The aim is to find, among 12 crystals of three elements, a crystal whose effective hole mass comes to 0.287 mₑ within 0.040 mₑ. The effective hole mass of one candidate at a time is calculated with LDA in GPAW. Structural relaxation was done in a separate, earlier step with PBE+D3(BJ), and the values here were computed on the resulting structures.

The table below shows the band gap of every candidate, as known from earlier calculations.

\begin{tabular}{lrr}
\hline
candidate & structure & band gap (eV) \\
\hline
Hf3SeS5 & P3m1 & 0.3 \\
LuYCl6 & C2 & 4.4 \\
GaAuBr4 & C2/m & 1.4 \\
Sn3Se2S4 & Cm & 0.7 \\
Mo2TeSe3 & Pmm2 & 0.6 \\
Mo2SeS3 & P3m1 & 0.6 \\
WMo4S10 & Cm & 0.7 \\
In2SbI & P6\_3mc & 0.4 \\
ZnSnO2 & P4mm & 1.4 \\
Ag4I3Cl & P3m1 & 0.9 \\
Hf4SeS7 & Pm & 0.6 \\
Sn3SeS5 & Cm & 0.9 \\
\hline
\end{tabular}

The choice of candidates followed a trend seen in earlier results for crystals of three elements, where a larger band gap mostly comes with a larger effective hole mass.

For LuYCl6, the first crystal tried, the result is 1.384 mₑ.

The result is too high. A crystal with a smaller band gap is chosen next, namely GaAuBr4, with 1.4 eV, and the calculation gives 2.754 mₑ.

Contrary to the rule of thumb, GaAuBr4 took the value further from the target. The band gap evidently does not decide the outcome by itself, and the search goes on. Since the value lies above the target, the search moves to a smaller band gap and takes In2SbI (0.4 eV), which yields 0.339 mₑ.

Drawing a straight line through the two most recent results places the target near a band gap of 0.4 eV. The nearest remaining candidate is Hf3SeS5 (0.3 eV), which yields 0.281 mₑ.

With this the search ended, since this crystal meets the target of 0.287 mₑ, after four runs in total.